Calculations with rVV10 in the unnamed code are used to determine the pressure at which the volume per atom of GeSnF4 (P2_1) equals 15.3 Å³, within 0.1 Å³. Runs can be performed at 0, 1, 2 and 3 GPa, and at no other setting.

A first calculation at 3 GPa gives 14.9 Å³. It is known that pressure lowers the volume per atom. As the value was too low, the search moved to 2 GPa, and the result was 15.3 Å³. The result agrees with the target of 15.3 Å³ within the tolerance, so no further runs were made.